## Finding a crystal with a set minimum direct gap among crystals that contain aluminium

Here the question was which of 12 crystals that contain aluminium reaches a minimum direct gap of 2.9 eV, to within 0.1 eV. The candidates were done one after another with G0W0@PBE in VASP. For the crystal structures, a relaxation with another method, PBEsol, was done first.

Before starting, we already had the mean atomic mass for all candidates, given in the following table.

| candidate | structure | mean atomic mass (u) |
|---|---|---|
| Al2B2PN3 | P3m1 | 18.6 |
| AlGa2N3 | P-3m1 | 34.7 |
| LaAlO3 | P3m1 | 42.8 |
| AlPbS2F | P4/mmm | 63.5 |
| Ga3AlAs4 | P-4m2 | 67.0 |
| Ba2TaAlO6 | P4/mmm | 57.9 |
| AlN | P6_3/mmc | 20.5 |
| AlGaInN3 | P2_1 | 42.3 |
| KAlMo2O8 | P-3m1 | 32.2 |
| AlB2As3 | I-4m2 | 45.6 |
| AlInO3 | R32 | 38.0 |
| Al2InN3 | P-3m1 | 35.1 |

Among crystals that contain aluminium, a higher mean atomic mass has mostly gone with a smaller minimum direct gap in earlier results. I used that to guide the choice.

I started with LaAlO3, which gives 4.1 eV. The value is too high. Going to a higher mean atomic mass leads to Ba2TaAlO6 at 57.9 u, which gives 2.8 eV. This is close enough to the target of 2.9 eV, so the search ends here, after two runs.